**Finding the biaxial strain in its plane at which MnBiSbTe4 (single layer) reaches a target electron affinity**

For MnBiSbTe4 (single layer), the question was which biaxial strain in its plane would bring the electron affinity to 4.35 eV, within 0.03 eV. Runs with HSE06 in VASP 6.6.1 were made to settle it. We took the crystal structures as previously relaxed with PBE. The available settings were 0, +1.2, +2.4 and +3.6 %, and no calculations were made between or beyond them.

A first run was made at 0 %. It gave 3.90 eV. With the first run at the end of the available range and its result too low, every remaining candidate lay on one side. We took +1.2 % next and obtained 4.09 eV. Drawing a straight line through the last two results, we estimated the target at about +2.8 %. We ran at +2.4 %, the nearest available setting, and obtained 4.27 eV. That step moved in the right direction but fell short, so we went on to +3.6 % and obtained 4.44 eV. The runs for +2.4 % and +3.6 %, neighbours among the available settings, lay on either side of 4.35 eV. Both were outside the tolerance, so no setting was found. The nearer result was 4.27 eV for +2.4 %. Along a straight line between the two results, the target would have been reached at about +3.0 %.